## Biaxial strain in the (0001) plane required for a given minimum direct gap in TiMnO3 (R-3)

The biaxial strain in the (0001) plane at which TiMnO3 (R-3) attains a minimum direct gap of 1.73 eV, within 0.01 eV, is sought through calculations with r2SCAN in VASP. Values exist only at -4.5, -3, -1.5 and 0 %, with no intermediate settings.

Initially, at 0 %, the value is 1.99 eV. Since the result at the extreme setting was already too high, the search continues on the one remaining side with −3 %, which gives 1.83 eV. A straight line through the last two runs reaches the target at about −4.9 %, and the nearest available setting, −4.5 %, gives 1.73 eV. As this lies within the tolerance, no further runs are needed. The search took three runs.

The runs described above are listed below in the order performed.

| strain (%) | minimum direct gap (eV) |
|---|---|
| 0 | 1.99 |
| −3 | 1.83 |
| −4.5 | 1.73 |